Selecting from crystals of three elements by effective electron mass

We searched 14 crystals of three elements for an effective electron mass of 0.317 mₑ within 0.010 mₑ, calculating one candidate at a time with PBEsol in VASP. From earlier calculations, the candidates have the following band gaps:

| candidate | band gap (eV) |
|---|---|
| Li4I3Br (Pm-3m) | 4.08 |
| Na2ClF (P4/mmm) | 5.17 |
| CaZn3O4 (Cm) | 1.30 |
| Ca3ZnO4 (Cmmm) | 2.96 |
| Sn2Pb3O7 (I4/mmm) | 1.86 |
| Li3AgCl4 (Pm-3m) | 1.53 |
| K2BrCl (C2/m) | 4.53 |
| Al3GaSb4 (I-42m) | 0.76 |
| Y5GaN6 (P-6m2) | 0.98 |
| CaSeO4 (I4_1/a) | 3.39 |
| RbZnCl3 (P6_3/mmc) | 4.09 |
| Si2CO6 (C2) | 6.13 |
| ZnCd3P8 (C222) | 0.72 |
| Pb6SeS5 (P-6m2) | 1.18 |

The choice is guided by earlier results for crystals of three elements: where the band gap is larger, the effective electron mass is mostly larger. The first candidate is CaZn3O4, with an effective electron mass of 0.216 mₑ. Below the target, hence Ca3ZnO4 next, whose band gap of 2.96 eV is larger. Result: 0.336 mₑ. Since the value is too high, we pick Sn2Pb3O7 with its smaller band gap (1.86 eV) and obtain 0.345 mₑ. The result for Sn2Pb3O7 went against the expected trend, so factors besides the band gap matter. The search goes on. Since the value is too high, we pick Li3AgCl4 with its smaller band gap (1.53 eV) and obtain 0.324 mₑ. The target, 0.317 mₑ, is met within tolerance, so the search ends with this crystal after four runs.